To find the pressure for which the band gap of Sr2TiSnO6 (I4/m) is 5.117 eV (within 0.020 eV), I ran a series of GLLB-SC calculations in GPAW 26.7.0. Prior to these calculations, the crystal structures were relaxed with PBE. Only 0, 2, 6 and 8 GPa can be used as settings.

The first run, at 6 GPa, gives 5.327 eV. The value is too high. Since one run alone does not indicate the direction, I tried 8 GPa next and obtained 5.422 eV. Drawing a straight line through the two most recent results puts the target at roughly 1.6 GPa. The nearest setting I can use is 2 GPa. It gives 5.120 eV. That is close enough to the target of 5.117 eV, and no further runs were needed.

All runs discussed above are listed in the table that follows, from first to last.

| pressure (GPa) | band gap (eV) |
|---|---|
| 6 | 5.327 |
| 8 | 5.422 |
| 2 | 5.120 |